Search for the biaxial strain in the (001) plane that gives Cd5Se2S3 (Cm) the wanted mean nearest-neighbour distance

For Cd5Se2S3 (Cm), the biaxial strain in the (001) plane was sought at which the calculated mean nearest-neighbour distance equals 2.6064 Å within 0.0020 Å. All runs used PBE in the unnamed plane-wave code. At -3, -1.5, 0, +1.5 and +3 %, and at no other setting, runs could be performed.

The search begins at +1.5 %, where the result is 2.5982 Å.

It is known that stretching a crystal usually moves its atoms apart. With the current value too low, +3 % is chosen next and yields 2.6072 Å.

That is close enough to 2.6064 Å, and the search concludes after two runs.

Between the runs, interpolation gives about +2.87 % as the setting for exactly 2.6064 Å.